The target is a shear modulus of 158.8 GPa, within 4.0 GPa. There are 12 crystals of space group R3m to choose from. Candidates are calculated one by one, using PET-MAD-S 1.6 in UPET. Earlier calculations give the mean nearest-neighbour distance of each candidate. The table lists them.

```
candidate     mean nearest-neighbour distance (Å)
Si3GeSn2N8                                   1.92
La3AgIr8                                     2.79
VMoC2                                        1.97
Al2In3Sb3As2                                 2.63
Sn4SeS7                                      2.59
Ca2ClF3                                      2.36
Ti2MoSi2C5                                   1.94
Al3Ga4As4P3                                  2.40
B4SbAs2P                                     2.05
Cd6Hg2Te6SeS                                 2.72
TaSiC2                                       1.95
Zn3Hg2Se2S3                                  2.41
```

Earlier results for crystals of space group R3m show a trend. Those with a larger mean nearest-neighbour distance mostly have a lower shear modulus. This guides the choice. The search begins with B4SbAs2P. The shear modulus is 113.0 GPa. The result is below the target. A crystal with a smaller mean nearest-neighbour distance is needed. Si3GeSn2N8 has a mean nearest-neighbour distance of 1.92 Å, and it gives 157.2 GPa. This crystal meets the target of 158.8 GPa. The search is complete.